Using VASP 6.6.1 with PBEsol, several runs were made to find the biaxial strain in the (001) plane at which Al2GaN3 (I-4m2) has a minimum optical phonon frequency of 201.8 cm⁻¹, allowing a difference of 0.4 cm⁻¹. Only a fixed set of settings is available for the runs, namely -3, -2, -1 and 0 %.

A first run is made at -1 %, and it gives 208.0 cm⁻¹.

So far the value is too high, and one run cannot tell which way to go. The second run, at -3 %, gives 201.9 cm⁻¹.

This result is close enough to the target of 201.8 cm⁻¹, and the search stops after two runs.